Which of 9 crystals of three elements has a band gap of 4.734 eV within 0.100 eV? To answer this, the band gap was calculated candidate by candidate using LDA in CP2K 2026.2. All crystal structures were relaxed beforehand with r2SCAN.

The mean atomic mass of each candidate, known beforehand, is listed below.

| candidate | structure | mean atomic mass (u) |
|---|---|---|
| Zr3TiSe8 | Pmm2 | 79.44 |
| ScAl3N4 | Pm | 22.74 |
| Si3Ge3N8 | Pm | 29.59 |
| GaAl3N4 | Cc | 25.84 |
| Hg5Se2S3 | Cm | 125.71 |
| ZnCu2O3 | P-3m1 | 40.08 |
| CaCO3 | Pnma | 20.02 |
| GaAg6Sn | P-6m2 | 104.46 |
| ScGa3N4 | Pm | 38.77 |

Earlier results for crystals of three elements show that those with a higher mean atomic mass mostly have a smaller band gap. This trend guided the choice of candidates.

First, Zr3TiSe8 was calculated. The result is 0.310 eV.

The result is too low. The next candidate, CaCO3, has a lower mean atomic mass (20.02 u) and gives 4.673 eV.

This crystal is the one sought, and the search ends after two runs.